Goal: find among 12 crystals that contain germanium a crystal whose Young's modulus is 91.4 GPa, within 5.0 GPa. Each candidate was calculated separately with PET-OMat-S in UPET 0.3.1.

Each candidate's volume per atom had been calculated earlier. These values are given below.

| candidate | structure | volume per atom (Å³) |
|---|---|---|
| Si4Ge3C | P-43m | 18.44 |
| Pd3Pt3SiGe2 | P-6 | 15.48 |
| Ni3Pt5Si6Ge2 | Pm | 14.59 |
| Ge6Te5Se | Cm | 27.67 |
| ZrTi9Ge6 | Amm2 | 16.55 |
| Co3GeSnS2 | R-3m | 14.81 |
| VCuGe2O6 | R3 | 10.40 |
| Ti4SiGe | P-6m2 | 15.47 |
| Ti2SiGe | P-6m2 | 17.59 |
| SiGe2Sn3N8 | C2/m | 11.58 |
| Ti4Pd7Ge6 | Im-3m | 16.00 |
| AuPtGe7Sn | P1 | 19.87 |

Earlier results had shown that, for crystals that contain germanium, the volume per atom and Young's modulus mostly move in opposite directions, a larger volume per atom going with a lower Young's modulus. This informed the choice.

We started with Co3GeSnS2, which gave 152.0 GPa.

The value was above the target. We moved to a larger volume per atom and took Si4Ge3C (18.44 Å³), which gave 127.9 GPa.

This was too high, so a crystal with a larger volume per atom came next: AuPtGe7Sn, whose volume per atom is 19.87 Å³. It gave 62.0 GPa.

No crystal was found. The rule used for the search, together with the results up to that point, placed the required volume per atom between 18.44 Å³ and 19.87 Å³. None of the remaining candidates had a value there. Of the crystals computed, AuPtGe7Sn came closest, with 62.0 GPa.